I look for the strain along [100] under uniaxial stress at which the density of NaLaScNbO6 (C2/m) comes to 5.161 g/cm³, within 0.004 g/cm³, using PBEsol in VASP 6.6.1. My calculations cover 0, +1, +2 and +3 % and nothing else.

The run at 0 % comes first and gives 5.217 g/cm³.

The value so far is too high. Since stretching a crystal usually lowers its density, I moved to +2 %, which gave 5.158 g/cm³. It meets the target of 5.161 g/cm³ within the tolerance, so I made no further runs.